We seek, among 14 point defects in crystals that contain germanium, one with a maximum gap near the Fermi level of 2.21 eV (tolerance 0.10 eV). Candidates are calculated one by one with r2SCAN in VASP.

Earlier calculations give the distance to the site's neighbours of each candidate, listed below.

| candidate | crystal structure | defect | mean distance to neighbours (Å) |
|---|---|---|---|
| SiGe2SnO8 | Imm2 | Al-doped, cell of 36 atoms | 1.920 |
| Si9Ge | R3m | As-doped, cell of 40 atoms | 2.435 |
| SiGe7 | P3m1 | Al-doped, cell of 32 atoms | 2.449 |
| Si3Ge3N8 | P-6 | S-doped, cell of 28 atoms | 2.130 |
| GePbTeS | R3m | 25% As | 2.559 |
| Ca3GeO | Pm-3m | Se-doped, cell of 40 atoms | 2.603 |
| ZnCu2GeSe4 | I-42m | 25% Pb | 2.874 |
| Mg2Ge | antifluorite | Sn-doped, cell of 24 atoms | 2.836 |
| ZrHfGe2O8 | I-4 | 25% Ga | 1.859 |
| Ge2SiN4 | I-42d | V-doped, cell of 28 atoms | 1.864 |
| Si5Ge3 | P-43m | 5% In | 2.534 |
| GeC | R3m | Sb-doped, cell of 30 atoms | 2.123 |
| HfGe3O8 | Cmmm | 6.25% N | 1.969 |
| GeSnSe2S2 | – | 25% Ga, sheet | 2.562 |

Among point defects in crystals that contain germanium, a larger distance to the site's neighbours has mostly gone with a smaller maximum gap near the Fermi level in earlier results, and we use this to choose.

We begin with Al-doped SiGe7, which gives 0.25 eV. The value is too low. Moving to a smaller distance to the site's neighbours, Al-doped SiGe2SnO8 (1.920 Å) gives 2.90 eV. Linearly, the target corresponds to a distance to the site's neighbours of about 2.058 Å. Among the remaining crystals, Sb-doped GeC, with 2.123 Å, is nearest. It gives 2.15 eV. We have found the crystal matching 2.21 eV, after three runs.